A band gap of 1.95 eV, within 0.20 eV, is the target of this search among 14 crystals of space group Cmc2_1. For each candidate, the band gap is obtained from a separate LDA calculation in Quantum ESPRESSO 7.5. The geometries are those obtained from an earlier relaxation with PBEsol. The candidates are listed below together with their mean atomic mass, which is known beforehand.

```
candidate	mean atomic mass (u)
Na2GeO3	28
Ag2GeO3	56
NaSi2N3	20
Li2FeO3	20
Si2N2O	20
ZnCd2Te3	112
Ge2N2O	38
Ga2O3	37
LiSi2N3	18
Li2La2Si2Ge	60
B3P2N	18
Cs2Se3	101
Li2SnO3	30
Al3P2N	26
```

Among crystals of space group Cmc2_1, earlier results show that the band gap is mostly smaller where the mean atomic mass is higher. The candidates are chosen with this in mind.

1. As the first candidate, Cs2Se3 is calculated, and its band gap comes out as 0.62 eV.
2. A lower mean atomic mass is sought in the next candidate because the last result lies below the target. This leads to Li2La2Si2Ge, with 60 u, which gives 0.00 eV.
3. The result for Li2La2Si2Ge moved away from the target, contrary to the rule of thumb, which shows that the mean atomic mass is not the only factor. The search is continued. A lower mean atomic mass is sought in the next candidate because the last result lies below the target. This leads to Al3P2N, with 26 u, which gives 1.81 eV.

The search ends here, since this crystal reaches the target of 1.95 eV within the tolerance after three runs.